Finding a match for a specified effective electron mass among crystals that contain yttrium

To find a crystal among 9 crystals that contain yttrium whose effective electron mass equals 0.285 mₑ within 0.020 mₑ, we calculated the effective electron mass candidate by candidate using revPBE in SIESTA 5.4.2. All calculations were performed on structures that had previously been relaxed with PBEsol. The table below lists the minimum direct gap of each candidate, as known from earlier calculations.

```json
[
  {"candidate": "YSc4In3N8 (Pm)", "minimum direct gap (eV)": 1.209},
  {"candidate": "Y2AgAuO4 (P-6m2)", "minimum direct gap (eV)": 2.841},
  {"candidate": "NaYGe2O6 (P4/mmm)", "minimum direct gap (eV)": 1.863},
  {"candidate": "YScGaN3 (P3m1)", "minimum direct gap (eV)": 1.815},
  {"candidate": "Y2SiGeO7 (Cm)", "minimum direct gap (eV)": 4.745},
  {"candidate": "LaYAl2O6 (R32)", "minimum direct gap (eV)": 4.694},
  {"candidate": "Y2Sc2AlN5 (Cm)", "minimum direct gap (eV)": 0.925},
  {"candidate": "YGa4InN6 (Cm)", "minimum direct gap (eV)": 1.421},
  {"candidate": "Y2Sc2GaN5 (Cm)", "minimum direct gap (eV)": 1.180}
]
```

Among crystals that contain yttrium, earlier results indicate that a larger minimum direct gap is mostly accompanied by a larger effective electron mass. This relation was used to select the next candidate.

The search started with Y2SiGeO7, whose effective electron mass comes out as 0.498 mₑ. The value exceeds the target, and we therefore selected LaYAl2O6, whose minimum direct gap of 4.694 eV is smaller. Its calculation gives 1.329 mₑ. Unexpectedly in light of the rule of thumb, LaYAl2O6 brings the value further from the target, implying that more than the minimum direct gap is involved. We then continued the search. As the value lies above the target, the search continued with Y2Sc2AlN5, which has a smaller minimum direct gap of 0.925 eV and gives 0.278 mₑ. This crystal is therefore the one sought, and the search ended after three runs.